Matching the volume per atom of Bi2TeI (R-3m) to a target value through the biaxial strain in the (0001) plane

At which biaxial strain in the (0001) plane does the volume per atom of Bi2TeI (R-3m) come to 35.585 Å³, within 0.050 Å³? This is determined with PBE+D3(BJ) in VASP 6.6.1. No settings other than -3.6, -2.4, -1.2 and 0 % were considered in the runs.

The first calculation, at 0 %, results in 36.608 Å³. It is known that stretching a crystal usually gives it more volume. As the current value is too high, −2.4 % is run next and gives 35.937 Å³. From the last two runs, a straight line suggests about −3.7 %. The closest setting available is −3.6 %, which yields 35.568 Å³. This is within the tolerance, and the search is ended.